**Finding the uniaxial strain along x at which SnO (P4/nmm) reaches a given pressure**

Using PBEsol in the unnamed code, we search for the uniaxial strain along x at which the pressure of SnO (P4/nmm) lies within 0.1 GPa of 0.9 GPa. We are restricted to the settings -3, -2.4, -1.8, -1.2 and -0.6 %, and no other runs can be performed.

The first run, at -1.8 %, gives 1.3 GPa. So far the value is too high. Since stretching a crystal lowers the pressure in it, the next setting should lie on the side that corrects this, and we therefore try -1.2 %, which gives 0.9 GPa. This falls within the tolerance, and with it the search ends after two runs in all.